In this section I try to find which of 10 crystals of space group P2_1/c has an effective electron mass of 0.953 mₑ to within 0.040 mₑ, calculating the effective electron mass of one candidate after another with r2SCAN+rVV10 in VASP 6.6.1. The table below gives the band gap for each candidate, taken from earlier calculations.

| candidate | band gap (eV) |
|---|---|
| TiO2 | 2.55 |
| ZnPb2H6 | 1.11 |
| GeSnS3 | 1.64 |
| PbHCl2 | 1.02 |
| Pb3O4 | 2.38 |
| Ge2SeS | 1.11 |
| GeSnS2 | 1.26 |
| HfO2 | 4.59 |
| ZrO2 | 4.14 |
| Sn3O4 | 2.04 |

Since earlier results for crystals of space group P2_1/c show that a larger band gap generally comes with a larger effective electron mass, this was used as a guide in the search. The first calculation was done for TiO2, and the result is 1.949 mₑ. The result is too high, which points to a smaller band gap. The next candidate is therefore PbHCl2, with a band gap of 1.02 eV, and it gives 0.710 mₑ. Drawing a straight line through the last two results, the target would be reached at a band gap of about 1.32 eV, so the nearest remaining candidate, GeSnS2 (1.26 eV), was calculated next and gives 0.336 mₑ. Contrary to the rule of thumb, the result for GeSnS2 went away from the target, showing that the band gap is not all that counts, and so the search carries on. Because the last result is too low, Pb3O4 was taken next, as its band gap of 2.38 eV is larger, and the calculation gives 0.974 mₑ. This is close enough to the target of 0.953 mₑ, so this crystal is the one that was sought, found after four runs.